# Locating, among crystals of space group P3m1 that contain platinum, a crystal of given elastic constant C11

The question here is which of 10 crystals of space group P3m1 that contain platinum has an elastic constant C11 of 220 GPa, to within 5 GPa. I calculated the elastic constant C11 of the candidates one after another with PET-OMat-S, using UPET 0.3.1.

From earlier calculations, I compiled the formation energy of all candidates, as listed below.

| candidate | formation energy (eV/atom) |
|---|---|
| Al6Pt3Ir | −0.953 |
| FeNiPt | −0.069 |
| Al2GaPt2 | −0.861 |
| Ni2CuPt | 0.024 |
| NiPd2PtSi2 | −0.546 |
| CuPtIr | 0.030 |
| Al6NiPt3 | −0.892 |
| MnFeCo9Pt | 0.015 |
| Pt2RuMo3Si3 | −0.121 |
| V3Pd3Pt2Ge2 | −0.041 |

Earlier results for crystals of space group P3m1 that contain platinum show that those with a higher formation energy mostly have a higher elastic constant C11. I used this trend to guide the choice of candidates.

1. The first candidate was MnFeCo9Pt, for which I obtained an elastic constant C11 of 286 GPa.
2. The result lies above the target, which calls for a lower formation energy. I took NiPd2PtSi2, at −0.546 eV/atom, and its calculation gave 263 GPa.
3. The value exceeds the target. I therefore chose a candidate with a lower formation energy, namely Al2GaPt2 (−0.861 eV/atom), and obtained 218 GPa.

This crystal is therefore the one I was looking for.